The pressure at which the mean nearest-neighbour distance of Pd (fcc) reaches 2.708 Å, within 0.002 Å, was determined from AM05 calculations performed with Quantum ESPRESSO 7.5. Runs can be performed only at the settings 0, 2, 4, 6 and 8 GPa, and no intermediate values are accessible.

A first run at 0 GPa gave 2.741 Å. The value obtained so far was too high. Since pressure usually brings the atoms closer together, the search moved to 2 GPa, which gave 2.733 Å. From a straight line through the two most recent points, the target is expected at about 8.2 GPa. The run at 8 GPa, the nearest available setting, yielded 2.709 Å. This result agrees with the target within the tolerance, so that no further runs were required.